For 11 crystals that contain lithium, the question is which one has a density of 3.907 g/cm³ within 0.100 g/cm³. Runs use vdW-DF-cx with SIESTA 5.4.2, one crystal at a time.

Known values of mean atomic mass for all candidates:

| candidate | structure | mean atomic mass (u) |
|---|---|---|
| LiW6Se8 | R-3 | 116.12 |
| Li4Si2PN3 | Amm2 | 15.69 |
| LiGaO2 | Cmmm | 27.17 |
| LiI | wurtzite | 66.92 |
| LiAsF6 | R-3 | 24.48 |
| LiGaO2 | R-3m | 27.17 |
| LiMgSb | half-Heusler | 51.00 |
| LiZrAlPd | F-43m | 57.89 |
| Li4AgI5 | I4/mmm | 77.01 |
| Li3La | Fm-3m | 39.93 |
| LiTaCu2Se4 | P-42m | 78.86 |

Earlier results for crystals that contain lithium show that those with a higher mean atomic mass mostly have a higher density. This trend guides the choice of candidates, and it applies only to crystals that contain lithium.

Li4Si2PN3 comes first and gives 1.517 g/cm³. Below target, so a higher mean atomic mass is needed. LiMgSb, at 51.00 u, gives 3.853 g/cm³. The value lies within the tolerance, so this crystal is the answer to the search.